Finding the right shear strain between [110] and [001] for a chosen mean nearest-neighbour distance in Ba3ZrTi2O9 (P4/mmm)

The goal is a mean nearest-neighbour distance of 2.1690 Å for Ba3ZrTi2O9 (P4/mmm), give or take 0.0007 Å. The question is what shear strain between [110] and [001] gets there. We use r2SCAN calculations in VASP 6.6.1 to find out. Runs were possible at a fixed set of settings only. These were 0, +1.5, +3 and +4.5 %.

The first run is at 0 %. It gives 2.1706 Å.

With +3 %, the value is 2.1637 Å. This setting comes next because the first run, at one end of the range, gave a value that was too high. Only one side was left to try.

Somewhere between 0 % and +3 % is the right setting. We test +1.5 % and get 2.1672 Å.

So the search stops here. The results for 0 % and +1.5 %, which are neighbours, enclose 2.1690 Å. Still, neither is within the tolerance. The closer result belongs to 0 %: 2.1706 Å. A straight line between the two would meet the target at about +0.7 %.

The table below lists every run described above, in the order they were made.

```
strain (%)  mean nearest-neighbour distance (Å)
0                                        2.1706
3                                        2.1637
1.5                                      2.1672
```